## Which pressure puts the mean nearest-neighbour distance of PtSn2Se6 (P-3m1) where I want it

Question for this entry: at which pressure does the mean nearest-neighbour distance of PtSn2Se6 (P-3m1) come to 2.648 Å (within 0.001 Å)? I answer it with PBE+D3(BJ) runs in VASP. Runs are possible at 0, 1.5, 3, 4.5 and 6 GPa and at no other setting.

Starting at 0 GPa, I get 2.664 Å. Result is too high. From physics, pressure usually brings the atoms closer together. Next I ran 1.5 GPa, and it gave 2.656 Å.

Drawing a straight line through the last two points puts the target near 3.0 GPa. At 3 GPa, the nearest available, the result is 2.648 Å. Good enough: the result is within tolerance, and I made three runs in total.